Using LDA in CP2K, we determined the thickness of a film with (100) faces required for the electron affinity of SnSiO4 (Pmn2_1) to equal 7.13 eV within 0.05 eV. Runs are available at 4.4, 5.9, 7.4 and 8.9 Å and at no other settings.

We began at 8.9 Å, which yielded 6.17 eV. The result at the limiting setting was too low, which left a single direction open for the search. The value obtained with 5.9 Å was 6.39 eV.

As the shift was in the right sense but too small, the search continued to 4.4 Å, where the value was 7.16 eV. With this value inside the tolerance, the search was concluded.